The aim is to find, among 8 crystals of space group P-62m that contain phosphorus, one with a density of states near the Fermi level of 0.584 states/eV per atom, give or take 0.020 states/eV per atom. Candidates are calculated one by one with LDA in SIESTA. The structures used here had been relaxed beforehand with a different method, PBE. Already known for all candidates is the mean atomic mass, listed below.

```
candidate,mean atomic mass (u)
TiCrP,44
FeAgP,65
NiCuP,51
CuRhP,66
FeCuP,50
CoCuP,51
ScRuP,59
FeAuP,95
```

For crystals of space group P-62m that contain phosphorus, earlier data suggest the mean atomic mass and the density of states near the Fermi level mostly rise together: a higher mean atomic mass usually means a higher density of states near the Fermi level. This steers the search. The first candidate is FeAgP, with a density of states near the Fermi level of 0.987 states/eV per atom. The result is above the target. Moving to a lower mean atomic mass, we try TiCrP (44 u), which gives 0.548 states/eV per atom. A linear estimate from the last two results points to a mean atomic mass of about 46 u. The closest remaining candidate is FeCuP (50 u), which gives 0.574 states/eV per atom. That matches 0.584 states/eV per atom closely enough, so this crystal is the one.